Locating the biaxial strain in the (11-20) plane at which Al2Ga2InP5 (R3m) attains a prescribed mean nearest-neighbour distance

We ask what biaxial strain in the (11-20) plane brings the mean nearest-neighbour distance of Al2Ga2InP5 (R3m) to 2.412 Å, allowing a deviation of 0.004 Å. The answer is sought through calculations with PBEsol in VASP 6.6.1. At our disposal are runs at the settings -3, -1.5, 0, +1.5 and +3 % and at no others, and it is within this set that the answer has to be found.

The first run, at 0 %, gives 2.374 Å.

It is known that stretching a crystal usually moves its atoms apart. With the current value too low, this fixes the side on which the search must continue, and the run with +1.5 % returned 2.396 Å.

A straight line through the last two runs reaches the target at about +2.6 %. The nearest available setting is +3 %, which gives 2.411 Å.

The value is within the tolerance, so the search stops at this point.

For reference, the table below lists every run discussed so far, arranged in the sequence in which each was made.

| strain (%) | mean nearest-neighbour distance (Å) |
|---|---|
| 0 | 2.374 |
| 1.5 | 2.396 |
| 3 | 2.411 |